How the strain along [001] under uniaxial stress must be set to reach the wanted uniaxial stress in LaN (rock salt)

Find the strain along [001] under uniaxial stress that brings the uniaxial stress of LaN (rock salt) to −3.39 GPa within 0.50 GPa. Calculations use PBEsol in VASP 6.6.1. Calculations can only be run at the following settings: -2.4, -1.2, +1.2 and +2.4 %.

Starting at −1.2 %, the calculation gives −2.21 GPa.

So far the result is too high, and more stretching needs more tensile stress. This points to −2.4 %, where we obtain −4.77 GPa.

Neither −2.4 % nor −1.2 % gives a result within the tolerance, although the target of −3.39 GPa lies between them and no setting exists in between. The closest result is that of −1.2 %, namely −2.21 GPa. A straight line through the two results meets the target at about −1.8 %.